### Identifying crystals that contain platinum with a target shear modulus

Among 12 crystals that contain platinum, we seek one with a shear modulus of 51.55 GPa to within 2.00 GPa, calculating the shear modulus with PET-OMat-S in UPET 0.3.1 for one candidate at a time. Earlier calculations provide the volume per atom for every candidate, as summarised in the following table.

```json
[
  {"candidate": "Al4Pt3Ir (Pm)", "volume per atom (Å³)": 15.5},
  {"candidate": "Pd3PtSi2Ge2 (Cmc2_1)", "volume per atom (Å³)": 15.9},
  {"candidate": "MnFePt6 (Fm-3m)", "volume per atom (Å³)": 15.0},
  {"candidate": "CoPt2RuSi8 (P2/m)", "volume per atom (Å³)": 15.1},
  {"candidate": "Al6Co3PtRu2 (P4/mmm)", "volume per atom (Å³)": 12.8},
  {"candidate": "Pt9Re (P-6m2)", "volume per atom (Å³)": 15.6},
  {"candidate": "Al4CuPt3 (R3)", "volume per atom (Å³)": 14.6},
  {"candidate": "MnFe3Pt2 (P4/mmm)", "volume per atom (Å³)": 12.8},
  {"candidate": "FeCo2Pt4 (R-3m)", "volume per atom (Å³)": 14.0},
  {"candidate": "Fe4Ni3Pt (P4/mmm)", "volume per atom (Å³)": 11.9},
  {"candidate": "Ag3Pt (Pnnm)", "volume per atom (Å³)": 17.1},
  {"candidate": "NiPd2PtSiGe3 (Pm)", "volume per atom (Å³)": 15.6}
]
```

Among crystals that contain platinum, previous calculations show that a larger volume per atom generally accompanies a lower shear modulus. The selection is informed by this correlation.

1. The search starts with Fe4Ni3Pt, yielding 87.27 GPa.
2. Since the result lies above the target, the next candidate should have a larger volume per atom. The choice is FeCo2Pt4 (14.0 Å³), giving 87.72 GPa.
3. The calculation for FeCo2Pt4 runs against the rule of thumb, moving away from the target, so the volume per atom cannot be the only guide. We continue with the remaining candidates. With the value too high, a larger volume per atom is sought, and Pd3PtSi2Ge2 (15.9 Å³) is selected. It returns 50.86 GPa.

The result for Pd3PtSi2Ge2, 50.86 GPa, meets the target, completing the search after three runs.